# Matching a wanted volume per atom in AlGaIn2Sb4 (Cm) by changing the share of Sb replaced by As

You want to know what share of Sb replaced by As brings the volume per atom of AlGaIn2Sb4 (Cm) to 31.7 Å³, give or take 0.3 Å³. I find out with PBE in VASP. The available runs cover 0, 25, 50, 75 and 100 %, with nothing in between.

The first result, at 50 %, is 29.8 Å³. That falls short of the target, but one run alone does not show which way to go. At 100 % I get 26.6 Å³. From the last two runs, a linear estimate gives about 20 %. The nearest available setting is 25 %, and there I get 31.5 Å³. It falls within the tolerance, which ends the search after three runs.

The table below lists all the runs I describe above, in the order I ran them.

| share replaced (%) | volume per atom (Å³) |
|---|---|
| 50 | 29.8 |
| 100 | 26.6 |
| 25 | 31.5 |